Search among crystals that contain niobium for a crystal with a given formation energy

I want to find, among 12 crystals that contain niobium, one with a formation energy of -2.6206 eV/atom, within 0.0800 eV/atom. I compute the candidates one after another with PBEsol in GPAW.

Known values of the mean nearest-neighbour distance, from earlier calculations, for each candidate:

| candidate | structure | mean nearest-neighbour distance (Å) |
|---|---|---|
| Nb3Sn | Pm-3n | 2.703 |
| TaNb3AsP3 | Pmm2 | 2.526 |
| HfNb5N6 | P-6m2 | 2.191 |
| Li2Nb3TeS6 | Amm2 | 2.471 |
| Nb7NiSi8 | Pm | 2.467 |
| NaNbO3 | Amm2 | 1.997 |
| NbMo2Se4 | C2/m | 2.540 |
| HfNb4C3 | P6_3/mmc | 2.301 |
| Hf3Nb2 | P3m1 | 3.019 |
| NbAl6W | P4/mmm | 2.699 |
| Nb4VC2N3 | P-6m2 | 2.179 |
| MgNbO3 | cubic perovskite | 2.139 |

I guide the choice by a trend seen in earlier results for crystals that contain niobium: those with a larger mean nearest-neighbour distance mostly have a higher formation energy.

For the first candidate, NbMo2Se4, the result is -0.5791 eV/atom. Too high. The next candidate has a smaller mean nearest-neighbour distance: MgNbO3 (2.139 Å). The result is -2.2603 eV/atom. Drawing a straight line through the last two results gives a mean nearest-neighbour distance of about 2.053 Å for the target. Of those left, NaNbO3 is closest, at 1.997 Å. The result is -2.5670 eV/atom. That matches the target of -2.6206 eV/atom within the tolerance, and I stop after three runs.